The aim is to find, among 8 crystals of the Cu3Au type that contain copper, one with a volume per atom of 11.09 Å³ to within 0.40 Å³. Each candidate was calculated in turn with PBE in VASP.

Known values of the mean atomic mass for the candidates are as follows.

| candidate | mean atomic mass (u) |
|---|---|
| Cu3Pt | 96 |
| Hf3Cu | 150 |
| Cs3Cu | 116 |
| Mn3Cu | 57 |
| Cu3Se | 67 |
| RbCu3 | 69 |
| CuP3 | 39 |
| CuSb3 | 107 |

Among earlier results for crystals of the Cu3Au type that contain copper, those with a higher mean atomic mass mostly have a larger volume per atom, which guides the choice here.

Starting with RbCu3, we obtain 20.63 Å³.

The result is above the target, so we moved to Mn3Cu, whose mean atomic mass is lower at 57 u. It gives 10.99 Å³.

At 10.99 Å³, Mn3Cu meets the target, and the search needed two runs.